For MgCdTe2 (R3m), the task is to locate the biaxial strain in the (0001) plane that gives a mean nearest-neighbour distance of 2.7649 Å, with a tolerance of 0.0010 Å. The runs are done with PBEsol in VASP. We cannot choose the setting freely, because runs are possible only at -3, -2, -1 and 0 %.

The search begins at -1 %, where the value is 2.7843 Å. As stretching a crystal usually moves its atoms apart, and the present value is too high, the search moves towards -2 %. With this setting we obtain 2.7749 Å.

Drawing a straight line through the last two results, we expect the target near -3.1 %. We run the closest available setting, -3 %, and obtain 2.7651 Å. With this value inside the tolerance, the search is complete after three runs.